# Matching a wanted density among crystals of space group P4/mmm

We have 15 crystals of space group P4/mmm and want one with a density of 6.837 g/cm³, give or take 0.400 g/cm³. Each candidate gets its own WC calculation in SIESTA 5.4.2. The search can draw on the mean atomic mass, known for all candidates and listed below.

```
candidate   mean atomic mass (u)
Cs2ScCuBr6                 85.37
Ba2ZrHfO6                  64.04
NiRuGe2                    76.26
TaRu                      141.01
ZrSnPb2O6                  72.03
Ba2HfPbO6                  75.63
YTaPb2O6                   78.03
NaSn2BiO6                  56.54
CaCoO2                     32.75
NiW                       121.27
BaSrF4                     50.16
In4AuPd                   127.11
AuBi3                     205.98
CaCuSe2                    65.39
Al2SbAs                    62.66
```

Among crystals of space group P4/mmm, a higher mean atomic mass mostly goes with a higher density, according to earlier results. The search uses this to pick its next candidate.

We begin with Ba2ZrHfO6, which gives 7.302 g/cm³. To bring the value down, we try NaSn2BiO6, with a mean atomic mass of 56.54 u, which is lower. It returns 6.937 g/cm³. The result meets the target of 6.837 g/cm³, so this crystal is the answer.